At which biaxial strain in the (001) plane does the density of Co2NiRu2Si10 (Cm) reach 5.35 g/cm³, within 0.01 g/cm³? PBEsol calculations in VASP 6.6.1 are used to find out. Runs are restricted to 0, +1, +2 and +3 %, with no intermediate settings possible.

The first run, at 0 %, gives 5.44 g/cm³. The search moves to +1 %, because the value is too high and stretching a crystal usually lowers its density. The result there is 5.41 g/cm³. A straight line through the last two runs reaches the target at about +3.0 %. The nearest available setting is +3 %, which gives 5.35 g/cm³. That matches the target of 5.35 g/cm³ within the tolerance, and the search stops here.